Ni2SnBi (P-6m2): the pressure needed for a target mean nearest-neighbour distance

At which pressure does the mean nearest-neighbour distance of Ni2SnBi (P-6m2) reach 2.54 Å, within 0.01 Å? r2SCAN calculations in the unnamed plane-wave code answer this. The accessible settings are limited to 0, 4, 8 and 16 GPa.

At 0 GPa, the first run yields 2.59 Å. The value so far is too high. Since pressure usually brings the atoms closer together, the next run uses 4 GPa, which gives 2.56 Å. A straight line through the two latest results meets the target near 6.7 GPa, so the next run uses 8 GPa and gives 2.54 Å. This matches the target within the tolerance. The search ends here, after three runs.

All runs described above are listed below in the order they were made.

```
pressure (GPa),mean nearest-neighbour distance (Å)
0,2.59
4,2.56
8,2.54
```